The target was a band gap of 1.069 eV, within 0.090 eV, among 8 crystals of space group C2/c. Calculations used AM05 in Quantum ESPRESSO, one candidate at a time. Before these calculations, the structures were relaxed with PBEsol.

Known values of the mean atomic mass for the candidates were as follows.

```
candidate,mean atomic mass (u)
InCuW2O8,56
VNiPt,102
AsO2,36
LaNbO4,49
LaNbSe4,91
SbO2,51
LaNbS4,60
BiO2,80
```

Among crystals of space group C2/c, a higher mean atomic mass had mostly gone with a smaller band gap in earlier results. The search used this as a guide, within crystals of space group C2/c only. The first candidate was AsO2, with a calculated band gap of 2.025 eV. The result lay above the target. The next candidate, SbO2, had a higher mean atomic mass (51 u) and gave 2.248 eV. Against expectation, SbO2 moved the result away from the target, showing that the mean atomic mass did not account for everything. The search continued. Since the value exceeded the target, BiO2 was chosen for its higher mean atomic mass of 80 u. Its result was 1.118 eV. It matched 1.069 eV within the tolerance, which identified it as the crystal looked for. The search took three runs.